**Target density of states near the Fermi level in crystals of space group Fm-3m**

We search 10 crystals of space group Fm-3m for a density of states near the Fermi level of 0.867 states/eV per atom, within 0.030 states/eV per atom. One candidate is calculated at a time, with TPSS in VASP 6.6.1. The crystal structures were relaxed with r2SCAN before these calculations.

Known mean atomic mass of each candidate:

| candidate | mean atomic mass (u) |
|---|---|
| Au3Ge | 165.9 |
| K2PbClF6 | 43.5 |
| Rb2PbClF6 | 52.8 |
| Sr2HfFeO6 | 50.6 |
| Au3Si | 154.7 |
| Au3Sn | 177.4 |
| Ba2CoWO6 | 61.3 |
| Cs2PbClF6 | 62.2 |
| Ba2MgWS6 | 67.5 |
| CoWPb2O6 | 75.3 |

In earlier results for crystals of space group Fm-3m, the mean atomic mass and the density of states near the Fermi level mostly move in opposite directions. A higher mean atomic mass points to a lower density of states near the Fermi level. This guides the search.

The first candidate is Sr2HfFeO6. Its density of states near the Fermi level comes out as 0.385 states/eV per atom. Below the target, so we move to a lower mean atomic mass. K2PbClF6 has 43.5 u and gives 0.847 states/eV per atom. This is the one that was looked for. The search stops after two runs.